**Using the share of Hf replaced by Zr to bring the band gap of HfO2 (P4_2/nmc) to a wanted value**

Suppose we need HfO2 (P4_2/nmc) with a band gap of 4.06 eV, within 0.02 eV. Which share of Hf replaced by Zr achieves this? Calculations with PBE+rVV10L in VASP 6.6.1 will tell. All geometries come from an earlier relaxation with PBEsol. Calculations are available only at the following settings: 0, 25, 50, 75 and 100 %.

We begin at 50 % and obtain 4.33 eV.

One run cannot show whether to increase or decrease the setting, and the value is too high. At 100 % we obtain 4.07 eV.

That value lies close enough to the target of 4.06 eV, and the search stops after two runs.